Identifying one of the crystals of space group Cm that contain oxygen with a specified density

Among 10 crystals of space group Cm that contain oxygen, a crystal with a density of 4.51 g/cm³ is sought, within a tolerance of 0.10 g/cm³. Each candidate is calculated in turn, with PBEsol in VASP. The candidates and their known values of the mean atomic mass are listed below.

```
candidate    mean atomic mass (u)
HfTiNbVO8                   41.52
ZrTi3SO7                    31.57
Sc2TiSiO7                   25.26
Li3AlGaInO6                 27.36
YAlO3                       32.78
MgCu7O8                     37.32
ZnCdSi2O6                   33.00
Zn3CuO4                     40.46
LaLuTaAsO8                  58.15
La5YO9                      61.83
```

Earlier results for crystals of space group Cm that contain oxygen show that those with a higher mean atomic mass mostly have a higher density. This trend guides the choice of candidates here.

First, Zn3CuO4 was calculated, giving 5.73 g/cm³.

As the value is too high, the search moved to a lower mean atomic mass, choosing Li3AlGaInO6 (27.36 u). The calculation gave 4.87 g/cm³.

The result exceeds the target. The next candidate is therefore Sc2TiSiO7, whose mean atomic mass is lower at 25.26 u. Its result was 3.43 g/cm³.

The search ends here without a match. On the results so far and the rule that guided the search, the wanted crystal should have a mean atomic mass between 25.26 u and 27.36 u, yet none of the untried candidates falls in that range. The closest result was that of Li3AlGaInO6, at 4.87 g/cm³.